The task is to find the biaxial strain in the (001) plane at which MgCd2SnO4 (Pmm2) has a band gap of 2.23 eV, within 0.01 eV, using PBE0@PBE calculations in GPAW. The atoms sit where a prior relaxation with PBE placed them. Runs are possible at -1.6, -0.8, 0, +0.8 and +1.6 %, and at no other settings.

At 0 %, the starting point, the result is 2.19 eV. With the value too low and no direction yet known, the next calculation goes to +0.8 %. It returns 2.23 eV. That is within the tolerance, so the search ends after two runs.